Here we go through 8 crystals of space group R3 that contain fluorine, calculating the elastic constant C44 of one at a time with SevenNet-0 in SevenNet 0.13.0, until one reaches 13.77 GPa within 0.40 GPa.

The volume per atom of each candidate is known from previous calculations and is given in the table.

```
candidate	volume per atom (Å³)
NaH6SO6F	8.4
Ba3Mg2HgB3O9F3	14.7
CsInPb2F6	22.9
CsNaPb2F6	20.8
Ba3Mg2CdB3O9F3	14.5
CsTlPb2F6	22.5
Ba3CaMg2B3O9F3	14.6
NaH6SeO6F	9.1
```

The choice is guided by a trend seen in earlier results for crystals of space group R3 that contain fluorine: a larger volume per atom mostly means a lower elastic constant C44.

For NaH6SeO6F, the first candidate, the elastic constant C44 is 16.21 GPa. The result is above the target. Next is Ba3CaMg2B3O9F3, with a larger volume per atom of 14.6 Å³, which gives 25.02 GPa. The result for Ba3CaMg2B3O9F3 moved away from the target, against the rule of thumb. So the volume per atom is not all that counts. We continue the search. Since the value is too high, we move to CsInPb2F6, which has a larger volume per atom (22.9 Å³). The result is 9.83 GPa. A straight line through the last two points reaches the target at a volume per atom near 20.7 Å³. The best match left is CsNaPb2F6, with a volume per atom of 20.8 Å³, which gives 14.03 GPa. The search ends here, since this crystal is the one sought.